This protocol describes a search for the strain along [111] under uniaxial stress at which the minimum optical phonon frequency of HgF2 (fluorite) equals 182.59 cm⁻¹ within 0.50 cm⁻¹. All runs use PBEsol in GPAW. The runs can only be carried out at the following settings: -2.4, -1.6, -0.8 and 0 %.

Run 1 is made at 0 %. Result: 192.90 cm⁻¹. Because the opening run was made at an extreme setting and already gave a value that is too high, the search can only move in one direction. We continue with -0.8 %, which yields 189.61 cm⁻¹. The last two runs, joined by a straight line, point to roughly -2.51 %. At -2.4 %, the nearest setting available, the result is 182.26 cm⁻¹. Since this value is within the tolerance, we stop here, after three runs.